Adjusting pressure to reach a chosen density in AlN (rock salt)

Goal for AlN (rock salt): find the pressure that gives a density of 3.998 g/cm³, to within 0.004 g/cm³. Runs are done in LAMMPS at the MEAM level. Calculations are limited to 0, 1.5, 3 and 6 GPa.

Starting at 0 GPa, the calculation gives 3.976 g/cm³.

Pressure raises the density. With the value too low, that points to 3 GPa as the next setting. Result: 4.018 g/cm³.

Straight-line estimate: 1.6 GPa. The run at 1.5 GPa, nearest to it, yields 3.997 g/cm³.

Target reached, and the search ends after three runs.